Finding a crystal with a target maximum zone-centre phonon frequency without LO shift among crystals that contain indium

The question here is which of 11 crystals that contain indium has a maximum zone-centre phonon frequency without LO shift of 801.0 cm⁻¹, within 20.0 cm⁻¹. The maximum zone-centre phonon frequency without LO shift was calculated with SevenNet-l3i5 in SevenNet, for one candidate at a time.

Earlier calculations give the bulk modulus of every candidate. These values are collected in the table below.

| candidate | structure | bulk modulus (GPa) |
|---|---|---|
| Al2InSb3 | P3m1 | 42 |
| In5Sb2As2P | Imm2 | 43 |
| AlGa2In2As5 | R3m | 55 |
| GaIn4As5 | R3m | 50 |
| Ga4InSb5 | Cm | 27 |
| Ga2InSbN4 | P-42m | 145 |
| Al3InO6 | R-3 | 170 |
| AlInO3 | cubic perovskite | 192 |
| In2SbP | R-3m | 59 |
| Ga4InAs5 | I-4m2 | 57 |
| AlIn5P6 | Cm | 63 |

In earlier results for crystals that contain indium, the bulk modulus and the maximum zone-centre phonon frequency without LO shift mostly rise together, so that a higher bulk modulus goes with a higher maximum zone-centre phonon frequency without LO shift. We use this to pick candidates.

1. Starting with Ga4InSb5, we obtain a maximum zone-centre phonon frequency without LO shift of 181.4 cm⁻¹.
2. This is too low, so the next candidate should have a higher bulk modulus. We chose AlInO3, with a bulk modulus of 192 GPa, which gives 812.9 cm⁻¹.

The search is complete: this is the crystal being looked for.